Calculations with PBE in VASP 6.6.1 are used to determine the biaxial strain in the (001) plane at which Si2CN4 (Aea2) reaches a minimum direct gap of 4.57 eV, allowing a deviation of 0.01 eV. The crystal structures used in these calculations had previously been relaxed with PBEsol. Calculations are available only at -2.4, -1.2, 0, +1.2 and +2.4 %, so the answer can be given only in terms of these settings.

The search begins at 0 %, where the calculation yields 4.40 eV. The value lies below the target, but one run alone cannot show which way to go, and a second run at -2.4 % therefore follows. It gives 4.57 eV. This falls within the tolerance around the target of 4.57 eV, so the search closes after two runs.